Finding the biaxial strain in the (110) plane that gives InP (zinc blende) a target strain normal to the plane

At which biaxial strain in the (110) plane does the strain normal to the plane of InP (zinc blende) come to 0.7 %, within 0.1 %? Calculations with LDA in CP2K answer the question. The data set contains runs at -2, -1, +1 and +2 % only.

A first run at +1 % returns −0.7 %. The current value is too low, and a crystal that is stretched in a plane usually gets thinner across it. The search therefore continues with −2 %, where it finds 1.6 %. Drawing a straight line through the last two results, we expect the target at about −0.8 %. The run at −1 %, the nearest option, yields 0.7 %. This lies within the tolerance, so the search stops.